### Finding the share of Nb replaced by W that gives Nb (bcc) a chosen density

MACE-MPA-0 calculations in MACE are used to find the share of Nb replaced by W at which the density of Nb (bcc) equals 18.993 g/cm³ to within 0.500 g/cm³. Runs are available at 0, 12.5, 62.5, 75 and 100 % and at no other settings.

The search opens with a run at 12.5 %, which gives 9.668 g/cm³. This is too low. With a single run we cannot tell which direction to move, so a second run is made at 0 %. It gives 8.454 g/cm³. That moved away from the target. We therefore try 62.5 %, on the opposite side, and get 14.829 g/cm³.

The result moved the right way but is still short of the target, so we go on to 75 %, which gives 16.201 g/cm³. The last step did not go far enough, although its direction was right. A run further along, at 100 %, yields 19.081 g/cm³. That is within the tolerance, and the search stops here, after five runs in total. By interpolation between the runs, exactly 18.993 g/cm³ would fall at roughly 99.2 %.